Screening crystals of three elements by band gap

Which of 13 crystals of three elements has a band gap of 3.06 eV, within 0.20 eV? We calculated the band gap for one candidate at a time with mBJ in VASP. The geometries used here come from an earlier relaxation with PBEsol.

Each candidate's mean atomic mass, already known, is given below.

```
candidate           mean atomic mass (u)
Sc2InN3 (Immm)                      41.1
ZnCd4Te5 (R3m)                     115.3
BaCu2O2 (I4_1/amd)                  59.3
Ga5InN6 (Cm)                        45.6
ZrVS4 (Pc)                          45.1
ZnSnP2 (I-42d)                      61.5
Ga5SbP4 (I-4)                       59.4
Ag3BiO3 (R3c)                       82.9
Zn3TeO6 (R3)                        42.0
HfTiO4 (P2/c)                       48.4
Na7LiO4 (P-43m)                     19.3
HfPtSi (Pnma)                      133.9
Ca6ZrO8 (Fm-3m)                     30.6
```

Going by earlier results for crystals of three elements, candidates with a higher mean atomic mass should mostly have a smaller band gap, so the choice is made on that basis. Starting with ZrVS4, we obtain 0.35 eV. Since the value falls short, we chose Na7LiO4, with a lower mean atomic mass of 19.3 u, and obtained 5.18 eV. The last two results, taken on a straight line, point to a mean atomic mass near 30.6 u. Next is Ca6ZrO8, closest at 30.6 u. It gives 5.52 eV. Ca6ZrO8 does not follow the rule of thumb: its result lies further from the target, so the mean atomic mass alone is not enough. We continued. We are above the target, so a crystal with a higher mean atomic mass comes next. For Zn3TeO6, with 42.0 u, the value is 2.94 eV. So this is the one, and the search is complete after four runs.